# Finding a crystal with a wanted surface energy among films that contain aluminium

Among 16 films that contain aluminium, which has a surface energy of 0.74 J/m²? We accept a deviation of 0.06 J/m². The surface energy comes from PET-OMAD-S+D3(BJ) calculations in UPET, one candidate at a time. From earlier calculations, the candidates have these mean nearest-neighbour distances:

| candidate | crystal structure | film | mean nearest-neighbour distance (Å) |
|---|---|---|---|
| Al4GaSb5(100) | Imm2 | 6.5 Å | 2.6373 |
| Al2AsP(11-20) | R3m | 4.0 Å | 2.3308 |
| AlP(11-20) | wurtzite | 15.5 Å | 2.3321 |
| Al4C3(11-20) | R-3m | 8.4 Å | 1.9483 |
| AlGeP(11-20) | P3m1 | 3.9 Å | 2.3268 |
| AlB2P3(11-20) | P3m1 | 3.4 Å | 1.9274 |
| Al4InP5(11-20) | R3m | 5.9 Å | 2.3470 |
| Al6SbAs3P2(10-10) | P31m | 12.0 Å | 2.3868 |
| Al2InSb3(11-20) | P3m1 | 6.6 Å | 2.6680 |
| Al2CS(11-20) | R3m | 6.9 Å | 1.9859 |
| Al2Ga3P5(11-20) | R3m | 5.8 Å | 2.3219 |
| TaAlO4(110) | C2/m | 3.6 Å | 1.8397 |
| GaAlP2(11-20) | P3m1 | 11.5 Å | 2.3214 |
| AlSb(110) | zinc blende | 19.6 Å | 2.6312 |
| Sc2AlInN4(11-20) | P3m1 | 3.5 Å | 1.9390 |
| AlN(110) | zinc blende | 7.8 Å | 1.8380 |

In films that contain aluminium, a larger mean nearest-neighbour distance tends to come with a lower surface energy. Earlier results show this, and it steers the next pick.

AlGeP(11-20) is tried first. Its surface energy is 1.12 J/m². Since the value is too high, the next candidate has a larger mean nearest-neighbour distance. That is AlSb(110), with 2.6312 Å. Its result is 0.86 J/m². That is too high. So we take a crystal with a larger mean nearest-neighbour distance: Al2InSb3(11-20), at 2.6680 Å. It gives 0.77 J/m². This crystal fits. No further candidate is needed.